This search looks for the biaxial strain in the (001) plane that brings the mean nearest-neighbour distance of ZrHf2TiO8 (P-4m2) to 2.018 Å (tolerance 0.001 Å). Calculations use LDA in VASP 6.6.1. The available settings are limited to 0, +0.8, +1.6 and +2.4 %, and the answer must be sought among these.

We started at 0 % and got 1.997 Å. +1.6 % is the next setting to try, since the current value is too low and stretching a crystal usually moves its atoms apart. It comes out at 2.010 Å. From a straight line through the two latest results, the target should be near +2.58 %. At +2.4 %, the closest option, the result is 2.018 Å. That matches 2.018 Å within the tolerance. Search finished.

Below is the full list of runs described above, kept in run order.

```
strain (%)  mean nearest-neighbour distance (Å)
0                                         1.997
1.6                                       2.010
2.4                                       2.018
```